Using PBE in the unnamed plane-wave code, I looked for the share of N replaced by C that brings the bulk modulus of HfN (rock salt) to 264.7 GPa, to within 1.0 GPa. Keep in mind that we can run it at 0, 25, 50 and 100 %, and at no other setting.

I started at 100 %, which gave 234.8 GPa. Next comes 25 %, with a result of 258.2 GPa. The reason for this choice is that the first run, at an end of the available settings, gave a value that was too low, which leaves only one side open. A straight line through the last two runs reaches the target at about 4 %. The nearest setting available is 0 %, which gave 264.7 GPa. That meets the target within the tolerance, so there was no need to go further. In all, the search used three runs.

For reference, this is the full list of runs, in the same order as they were carried out.

| share replaced (%) | bulk modulus (GPa) |
|---|---|
| 100 | 234.8 |
| 25 | 258.2 |
| 0 | 264.7 |